### Setting the biaxial strain in the (001) plane for a target density in MgZnO2 (P4/mmm)

Calculations with PBEsol in VASP 6.6.1 are used to find the biaxial strain in the (001) plane at which the density of MgZnO2 (P4/mmm) comes to 5.20 g/cm³, within 0.02 g/cm³. The available runs cover -3, -1.5, 0, +1.5 and +3 % and nothing in between.

The search opens at 0 %, where the result is 5.28 g/cm³. It is known that stretching a crystal usually lowers its density. With the current value too high, the search moves to +3 % and obtains 5.10 g/cm³. A linear estimate from the last two results points to about +1.3 %. We run the nearest available setting, +1.5 %, and get 5.19 g/cm³. With the target reached within the tolerance, no further runs are needed. In total the search took three runs.

All of the runs discussed above are gathered here in the order they were performed.

```
strain (%),density (g/cm³)
0,5.28
3,5.10
1.5,5.19
```